Goal: a volume per atom of 17.51 Å³ for MgVPCl (P4/mmm), within 0.03 Å³, by adjusting the biaxial strain in the (001) plane. All runs use PBE in VASP. Calculations can be run at -2.25, -1.5, -0.75 and 0 %, but not at values in between or beyond these.

At 0 %, the first calculation yields 17.73 Å³. So far the result has been too high. Stretching a crystal usually gives it more volume, which is why I chose -1.5 % for the next run. The result was 17.27 Å³. A straight line through the last two runs reaches the target at about -0.72 %. The nearest available setting is -0.75 %, which gives 17.50 Å³. With that, the target is met and no further runs are needed.